The search covers 9 crystals of space group I4/mmm that contain selenium. The goal is a minimum direct gap within 0.05 eV of 1.71 eV, computed with PBE in VASP 6.6.1 for one candidate after another.

Known values of mean atomic mass for all candidates:

| candidate | mean atomic mass (u) |
|---|---|
| Mg2Pb3Se5 | 106.5 |
| RbAgSe | 90.8 |
| NaAgSe | 69.9 |
| Pb5Te4Se | 162.5 |
| SnPb6Se7 | 136.8 |
| BaLi2Se2 | 61.8 |
| BaAg2Se2 | 102.2 |
| Bi2SeO2 | 105.8 |
| BaCu2Se2 | 84.5 |

The choice follows a trend from earlier results for crystals of space group I4/mmm that contain selenium: where the mean atomic mass is higher, the minimum direct gap is mostly smaller.

Bi2SeO2 is calculated first and gives 1.31 eV.

The result lies below the target. A crystal with a lower mean atomic mass comes next, BaCu2Se2 (84.5 u), and gives 0.48 eV.

Contrary to what its mean atomic mass suggests, the value for BaCu2Se2 moved away from the target. Factors other than the mean atomic mass matter, and the search goes on. To raise the value, the next choice has a lower mean atomic mass: BaLi2Se2, with 61.8 u, giving 1.73 eV.

This is the crystal the search was looking for. It took three runs.